Choosing the share of N replaced by O for a target maximum gap near the Fermi level in Si3Ge3N8 (P-6)

The task is to find the share of N replaced by O at which the maximum gap near the Fermi level of Si3Ge3N8 (P-6) reaches 2.3 eV, within 0.1 eV. We answer this with PBEsol calculations in Quantum ESPRESSO. You can pick from 0, 4.17, 6.25 and 12.5 %, and no other settings are possible for the runs.

At 0 %, our first calculation gives 3.2 eV. The first run, at the outermost setting, gave a value that is too high. With that, the search can only move in one direction. Next comes 6.25 %, with a result of 2.6 eV. The last step went the right way but not far enough, so we go further, to 12.5 %. That gives 2.2 eV. This is within the tolerance of the target, so the search stops here.